## Selection by ionisation energy among films with (100) faces

Which of 9 films with (100) faces has an ionisation energy of 8.339 eV, within 0.200 eV? To answer this, the ionisation energy is computed for each candidate in turn, with PBE in GPAW 26.7.0.

Values of mean nearest-neighbour distance from earlier calculations are available for all candidates and are given below.

<table>
<tr><th>candidate</th><th>crystal structure</th><th>film</th><th>mean nearest-neighbour distance (Å)</th></tr>
<tr><td>Cs2Se3(100)</td><td>Cmc2_1</td><td>4.1 Å</td><td>2.814</td></tr>
<tr><td>GeO2(100)</td><td>rutile</td><td>8.9 Å</td><td>1.877</td></tr>
<tr><td>Na3Ag2Cl5(100)</td><td>C2/m</td><td>22.9 Å</td><td>2.709</td></tr>
<tr><td>In2SbAs(100)</td><td>Pmn2_1</td><td>4.5 Å</td><td>2.682</td></tr>
<tr><td>Cd2SnF6(100)</td><td>I4/mmm</td><td>4.0 Å</td><td>2.217</td></tr>
<tr><td>In2AsP(100)</td><td>Pmn2_1</td><td>6.4 Å</td><td>2.587</td></tr>
<tr><td>TeO3(100)</td><td>Pnma</td><td>10.6 Å</td><td>1.899</td></tr>
<tr><td>Al2B3As5(100)</td><td>C2</td><td>12.4 Å</td><td>2.184</td></tr>
<tr><td>Mg2Ti3O8(100)</td><td>C2/m</td><td>14.6 Å</td><td>1.943</td></tr>
</table>

Previous results for films with (100) faces show mean nearest-neighbour distance and ionisation energy varying in opposite directions in most cases, those with a larger mean nearest-neighbour distance having a lower ionisation energy. This was used to direct the search.

The first candidate is Na3Ag2Cl5(100), with a calculated ionisation energy of 6.657 eV. To raise the result, a candidate with a smaller mean nearest-neighbour distance is selected: Cd2SnF6(100) (2.217 Å), giving 5.981 eV. The result for Cd2SnF6(100) moved away from the target, contrary to the rule of thumb, so the mean nearest-neighbour distance does not alone determine the outcome. The search continues. To raise the result, a candidate with a smaller mean nearest-neighbour distance is selected: GeO2(100) (1.877 Å), giving 8.377 eV. As the result lies within the tolerance, the search ended with this crystal.